At which pressure does the density of CaZnSnO3 (P4mm) reach 4.97 g/cm³, within 0.02 g/cm³? Answered by rev-vdW-DF2 calculations in VASP. The settings are limited to 0, 1, 2 and 4 GPa.

At 0 GPa the result is 4.83 g/cm³.

The value is too low. Since pressure raises the density, the next setting is 1 GPa, which gives 4.97 g/cm³. The target of 4.97 g/cm³ is met within tolerance, so the search stops here.